We look for the biaxial strain in the (0001) plane that brings the Fermi velocity of ZrTiN2 (R-3m) to 6.865 ×10⁵ m/s (tolerance 0.020 ×10⁵ m/s), calculating with PBEsol in CP2K. The geometries used here were relaxed with LDA in a separate step. Settings available for runs: -1, 0, +1 and +2 %. Intermediate values are not covered.

The search begins at -1 %, with a result of 7.152 ×10⁵ m/s. 0 % is tried next and gives 7.052 ×10⁵ m/s. It was the only direction left, because the first run used an extreme setting and its value was too high. From a linear estimate the target lies at about +1.9 %. Running at the nearest setting, +2 %, yields 6.709 ×10⁵ m/s. A linear estimate from the last two points puts the target near +1.1 %. We run at +1 %, the closest setting, and get 6.858 ×10⁵ m/s. This matches the target of 6.865 ×10⁵ m/s within tolerance. The search stops after four runs.